For Mg5CdO6 (C2/m), the biaxial strain in the (001) plane that gives a density of 4.46 g/cm³, within 0.01 g/cm³, is sought with PBEsol calculations in VASP. The search is limited to runs at -0.75, 0, +0.75 and +1.5 %.

The search starts at 0 % and gets 4.56 g/cm³. The value so far is too high. Since stretching a crystal usually lowers its density, the next run uses +1.5 %, which gives 4.46 g/cm³. This is within tolerance of the target, 4.46 g/cm³, and the search ends after two runs.